Picking a crystal with a given mean nearest-neighbour distance from crystals of space group Pmm2

We are looking for a crystal among 10 crystals of space group Pmm2 with a mean nearest-neighbour distance of 2.58 Å, give or take 0.02 Å. Each candidate is calculated in turn with RPBE in SIESTA 5.4.2.

Here are the candidates with their known mean atomic mass:

| candidate | mean atomic mass (u) |
|---|---|
| AlIn3As4 | 84 |
| AlInSbP | 74 |
| InAlSb2 | 96 |
| Ti3NbSi8 | 38 |
| AlInSbAs | 85 |
| AlInSbN | 69 |
| TaNbAsP | 95 |
| TiTaCu2 | 89 |
| NbMoN2 | 54 |
| KHf2BiO6 | 70 |

For crystals of space group Pmm2, earlier results suggest that the mean atomic mass and the mean nearest-neighbour distance tend to rise together: a higher mean atomic mass mostly means a larger mean nearest-neighbour distance. That guides which candidate to try.

Starting with KHf2BiO6, we get 2.18 Å. That is too low, so we pick a crystal with a higher mean atomic mass next: InAlSb2, whose mean atomic mass is 96 u. It gives 2.99 Å. A linear estimate from the last two results points to a mean atomic mass of roughly 83 u. The closest remaining candidate is AlIn3As4, at 84 u, which gives 2.61 Å. The result is above the target, so we move to a lower mean atomic mass and try AlInSbP, at 74 u. It gives 2.58 Å. This is close enough to the target of 2.58 Å, so the search ends with this crystal after four runs.